Finding a chosen minimum direct gap in one of the crystals of two elements

Goal: find among 10 crystals of two elements one with a minimum direct gap of 5.6 eV within 0.2 eV. Candidates are calculated one after another using SCAN in VASP 6.6.1. Relaxation of the structures preceded these runs and used PBE. The table lists the mean atomic mass of all candidates, known beforehand.

```
candidate  structure  mean atomic mass (u)
GaN         wurtzite                  41.9
HfO2            Pnma                  70.2
SiSn        wurtzite                  73.4
Al2O3           C2/m                  20.4
PbS        rock salt                 119.6
KCl        rock salt                  37.3
SnO2          rutile                  50.2
CsBr       CsCl type                 106.4
Bi2S3           Pnma                 102.8
TiO2        fluorite                  26.6
```

For crystals of two elements, earlier results link mean atomic mass and minimum direct gap. A higher mean atomic mass mostly means a smaller minimum direct gap. The next candidate is chosen on that basis.

Starting candidate: Bi2S3, with 1.5 eV.

Too low. So the next pick has a lower mean atomic mass. KCl, with 37.3 u, gives 5.7 eV.

This is the crystal that was looked for. The search ends here.